## Exercise: a search through crystals of space group Cmc2_1 that contain oxygen for a chosen density

In this exercise, we search 12 crystals of space group Cmc2_1 that contain oxygen for one with a density of 4.520 g/cm³, to within 0.100 g/cm³. Each candidate is calculated separately with r2SCAN in VASP.

Each candidate comes with a known mean atomic mass, shown in this table.

| candidate | mean atomic mass (u) |
|---|---|
| TaInO4 | 60 |
| In4CO4 | 59 |
| Li2SnO3 | 30 |
| Al2O3 | 20 |
| Si2N2O | 20 |
| ScNbO4 | 34 |
| Zn3SO2 | 43 |
| La2TiGeO7 | 46 |
| ScTaO4 | 48 |
| MgZnCdO3 | 42 |
| Na2VO3 | 24 |
| B2O3 | 14 |

Among crystals of space group Cmc2_1 that contain oxygen, earlier results show the density mostly rising with the mean atomic mass: a higher mean atomic mass usually means a higher density. This guides the search.

For MgZnCdO3, our first candidate, the calculation gives 5.285 g/cm³.

Too high. Next is Li2SnO3, whose mean atomic mass is lower, at 30 u. Its result is 4.217 g/cm³.

The last two results, joined by a straight line, point to a mean atomic mass of about 33 u. Among those left, ScNbO4 is closest at 34 u. It gives 4.402 g/cm³.

The search ends here without a hit. The rule that guided it, combined with what we computed, points to a mean atomic mass somewhere from 34 u to 42 u. There is no untried candidate in that interval, so we stop. For the record, the closest result was the one for ScNbO4, at 4.402 g/cm³.